Among 16 crystals that contain germanium, which one reaches a minimum direct gap of 1.2 eV, within 0.1 eV? We calculate the minimum direct gap with optB88-vdW in CP2K 2026.2, candidate by candidate. Structure relaxation was done separately, with PBE. Each candidate's mean atomic mass is known in advance, as follows:

```
candidate   structure  mean atomic mass (u)
Si2Ge              Cm                 42.93
Zn2GeSnO6          R3                 41.81
SiGe5N8           I-4                 35.95
ZnGeN2         Pna2_1                 41.51
SiGe3O8          C2/m                 31.16
Si4GeC5          P3m1                 24.50
Ge2SnTeSe2       P3m1                 91.59
Si3Ge3N8           R3                 29.59
GeSn2Te3        P-3m1                115.47
In2Ge2O7         C2/m                 44.26
GeO2         P4_12_12                 34.88
TiGe2O6            C2                 32.12
Ti2Pt2SiGe      P-4m2                 97.77
Ge3N4            P31c                 39.13
Ge6Te3Se2S         C2                 84.05
HfGe5N8           I-4                 46.69
```

The trend holds within crystals that contain germanium. Earlier results link a higher mean atomic mass to a smaller minimum direct gap in most cases. So the mean atomic mass guides the choice.

1. We calculate Ge2SnTeSe2 first. Its minimum direct gap is 0.5 eV.
2. Too low. The next choice is Ge6Te3Se2S, whose mean atomic mass is lower, at 84.05 u. Its result is 0.2 eV.
3. The result for Ge6Te3Se2S moved away from the target, against the rule of thumb. So the mean atomic mass is not all that counts. The search continues. We are below the target. We pick a crystal with a lower mean atomic mass. That is HfGe5N8, with 46.69 u, and it gives 1.2 eV.

That crystal meets the target of 1.2 eV. The search ends after three runs.